For Al2SeS (P-6m2), the biaxial strain in the (0001) plane giving a strain normal to the plane of -0.83 % within 0.08 % is sought through PBE+D3(BJ) calculations in VASP 6.6.1. Runs are available at -1.6, -0.8, +0.8 and +1.6 % and at no intermediate values.

At -0.8 %, the initial calculation yields 0.41 %. The value so far is too high. Since a crystal that is stretched in a plane usually gets thinner across it, the next run uses +1.6 % and gives -0.88 %. Since this matches the target of -0.83 % within the tolerance, no further runs are needed. Exactly -0.83 % corresponds, by interpolation, to roughly +1.507 %.